Question: at which biaxial strain in the (0001) plane does the volume per atom of Ni3Sn2S2 (R-3m) reach 15.35 Å³, within 0.02 Å³? We answer it with calculations using LDA in CP2K 2026.2. The available settings are -0.75, 0, +0.75 and +1.5 %. There are no runs at any other setting.

First run, at −0.75 %: 15.20 Å³.

Current value: too low. The physics says that stretching a crystal usually gives it more volume, so the next setting is 0 %, and it yields 15.35 Å³.

That is close enough to 15.35 Å³, within the tolerance, so the search ends after two runs.